## Finding the biaxial strain in the (0001) plane that gives TiB2 (P6/mmm) the wanted volume per atom

The question is at which biaxial strain in the (0001) plane the volume per atom of TiB2 (P6/mmm) reaches 8.392 Å³, within 0.020 Å³. I answered it with r2SCAN calculations in the unnamed code. Keep in mind that runs are only possible at -1, 0, +1 and +2 %, so the answer has to be one of those settings.

The first run, at 0 %, gives 8.512 Å³. As the value is too high and stretching a crystal usually gives it more volume, the search shifts to −1 %. That run gave 8.379 Å³. That's within the tolerance, so the search is done. For exactly 8.392 Å³, interpolation between runs gives a setting of about −0.90 %.